## Biaxial strain in the (001) plane as a control parameter for the volume per atom of BaAu2PbO4 (C2/m)

The question addressed here is at which biaxial strain in the (001) plane the volume per atom of BaAu2PbO4 (C2/m) reaches 20.327 Å³, within 0.030 Å³. It is answered by MACE-MPA-0 calculations in MACE. Runs can be performed at -1.5, -0.75, 0, +0.75 and +1.5 % and at no other settings.

Starting at −1.5 %, the calculation returns 19.756 Å³. The current value is too low. It is known that stretching a crystal usually gives it more volume. The search therefore moves to −0.75 %, which yields 19.935 Å³. The straight line through the two most recent results meets the target at roughly +0.89 %. At +0.75 %, the nearest setting that can be used, the calculation gives 20.246 Å³. The value moved towards the target but not far enough. Continuing in the same direction, the run at +1.5 % gives 20.346 Å³. The result is within the tolerance, so the search is complete after four runs. From interpolation between the calculated points, a value of exactly 20.327 Å³ corresponds to about +1.358 %.